This section asks what share of S replaced by Te brings the bulk modulus of SrS (rock salt) to 38.75 GPa. A tolerance of 0.90 GPa applies, and the calculations use PBEsol in Quantum ESPRESSO 7.5. No settings other than 0, 25, 50, 75 and 100 % can be run.

The first setting tried is 100 %. It gives 35.79 GPa. The opening run, at an outermost setting, returned a value below the target. All remaining candidates lie on one side of it. The search continues with 50 %, which gives 41.98 GPa. Drawing a straight line through the two latest points places the target near 76 %. The run is made at 75 %, the nearest available setting, and gives 38.49 GPa. The target of 38.75 GPa is thus met within the tolerance. The search ends after three runs.